# Crystals of space group Pm-3m: locating a target maximum zone-centre phonon frequency without LO shift

Among 13 crystals of space group Pm-3m, which has a maximum zone-centre phonon frequency without LO shift of 677.87 cm⁻¹, within 20.00 cm⁻¹? We calculate the maximum zone-centre phonon frequency without LO shift for one candidate after another with PET-OMat-S in UPET. Earlier calculations give the following values of volume per atom for the candidates.

```
candidate	volume per atom (Å³)
Ca3BiAs	33.8
Mg3ZnTe4	26.1
Y3InC	23.8
Ca3BiP	31.9
Ti3CoSi8	16.4
V8Co3Ni	14.3
Ni3NCl3	13.8
Li3SbTe4	26.7
GaFe3C	10.5
Mg3PCl3	20.6
AlFe3Si	14.4
Zr3VC4	12.1
Zr4Se3S	19.9
```

For crystals of space group Pm-3m, earlier results indicate that the maximum zone-centre phonon frequency without LO shift is mostly lower where the volume per atom is larger. The choice of candidates follows this trend.

We begin with AlFe3Si and obtain 623.13 cm⁻¹. The result falls short of the target. We therefore choose Zr3VC4, whose volume per atom is smaller (12.1 Å³), and obtain 578.46 cm⁻¹. Contrary to the expected trend, Zr3VC4 lies further from the target. The volume per atom alone does not decide the outcome, and we proceed. We need a higher value and therefore a smaller volume per atom. The next candidate, GaFe3C (10.5 Å³), yields 666.36 cm⁻¹. The search therefore ends with this crystal.